The question here is at which biaxial strain in the (0001) plane the mean nearest-neighbour distance of In4Te2SeS (P3m1) reaches 2.7264 Å, within 0.0010 Å. We'll answer it with PET-MAD-S 1.6+D3(BJ) calculations in UPET. We can only run it at -1.5, -0.75, 0, +0.75 and +1.5 %, so those are the settings to pick from.

Our first run is at -0.75 %, and it comes out at 2.7068 Å. We know that stretching a crystal usually moves its atoms apart. With the current value too low, the sensible next step is 0 %, and that gives 2.7132 Å.

If you draw a straight line through the last two points, it reaches the target near +1.55 %. So we go to +1.5 %, the closest available, and get 2.7257 Å. That does it: at +1.5 % we get 2.7257 Å, which meets the target of 2.7264 Å after three runs.